Selection from crystals that contain sulfur by band gap

From 12 crystals that contain sulfur, a crystal with a band gap of 0.9 eV, within 0.1 eV, is to be found. Candidates are calculated singly with MS-B86bl in VASP 6.6.1.

Earlier calculations give the following values of formation energy for the candidates.

```
candidate   structure  formation energy (eV/atom)
Ca3SeS2         P-3m1                       -2.13
GaCuS2          I-42d                       -0.48
GaCuSeS            Cc                       -0.44
Ba3SeS2         P-3m1                       -2.16
ZnHgSeS          P3m1                       -0.36
SrS3             Aea2                       -1.02
LiNbS3            R3c                       -0.86
Ga2Cu2Se3S         C2                       -0.42
Sr3SeS2         P-3m1                       -2.15
HgPb3S4         P-43m                       -0.19
Ga2Cu2SeS3         C2                       -0.46
Hg3PbS4         P-43m                       -0.09
```

For crystals that contain sulfur, earlier calculations indicate that the band gap is mostly smaller where the formation energy is higher. Candidates are selected with this in mind.

Sr3SeS2 is calculated first, giving 2.8 eV. This is too high, so a crystal with a higher formation energy is taken next: GaCuS2, with -0.48 eV/atom. It gives 1.0 eV. The crystal sought is thus identified after two runs.